Among 13 crystals that contain molybdenum, we look for one whose formation energy comes to -0.297 eV/atom, allowing 0.030 eV/atom. The formation energy is obtained with rVV10 in VASP 6.6.1, candidate by candidate. Each candidate has a mean nearest-neighbour distance known from earlier calculations. These values appear in the following table.

| candidate | mean nearest-neighbour distance (Å) |
|---|---|
| ReMoTe4 (Pm) | 2.75 |
| W3MoTe8 (P-6m2) | 2.77 |
| WMoTe4 (Pm) | 2.79 |
| NbMoTe4 (P-6m2) | 2.81 |
| WMoSe3S (P3m1) | 2.53 |
| Nb2WMoSe6S2 (Pmm2) | 2.54 |
| TaMoTe3S (P3m1) | 2.71 |
| MoTeSe (P6_3mc) | 2.65 |
| Mo4TeS7 (P3m1) | 2.47 |
| MoTe2 (R3m) | 2.77 |
| ZrMoTe4 (P-6m2) | 2.86 |
| TaMoTe2S2 (P3m1) | 2.59 |
| VMoS4 (C2/m) | 2.39 |

Among crystals that contain molybdenum, a larger mean nearest-neighbour distance has mostly gone together with a higher formation energy in earlier results, and the search makes use of this.

1. A first calculation, for W3MoTe8, yields a formation energy of -0.016 eV/atom.
2. Being too high, the value points to a smaller mean nearest-neighbour distance. Accordingly, MoTeSe (2.65 Å) is calculated next, giving -0.357 eV/atom.
3. A linear estimate from the two latest results places the target near a mean nearest-neighbour distance of 2.67 Å. Among the remaining candidates, TaMoTe3S (2.71 Å) is closest, and its result is -0.317 eV/atom.

Here the target of -0.297 eV/atom is met, and the crystal in question has been found after three runs.